We want to find the biaxial strain in the (10-10) plane at which HfGaCo (P-62m) has a volume per atom of 14.739 Å³, within 0.050 Å³. To find it, we use calculations with PBEsol, carried out in GPAW. Calculations are available only at the following settings: -4.5, -3, -1.5 and 0 %.

We start at 0 % and obtain 14.855 Å³.

The value so far is too high. Since stretching a crystal usually gives it more volume, the next setting should lie on the side this indicates, so we try −3 %. It gives 14.369 Å³.

The target lies between the results at −3 % and 0 %, so the next run is at −1.5 %, between the two. It gives 14.614 Å³.

No available setting meets the target. The neighbouring settings −1.5 % and 0 % give results on either side of 14.739 Å³, yet both fall outside the tolerance. The nearest is 0 %, with 14.855 Å³, and linear interpolation between the two places the target at about −0.7 %.